Runs with PET-OMat-S in UPET are to find the thickness of a film with (001) faces at which the mean nearest-neighbour distance of ScN (rock salt) is 2.19 Å, within 0.01 Å. Runs are possible only at 4.5, 9, 13.5 and 18 Å.

First run at 13.5 Å: 2.21 Å.

Above target, direction unknown. Second run at 9 Å: 2.19 Å. The target of 2.19 Å is met within tolerance, so the search stops here.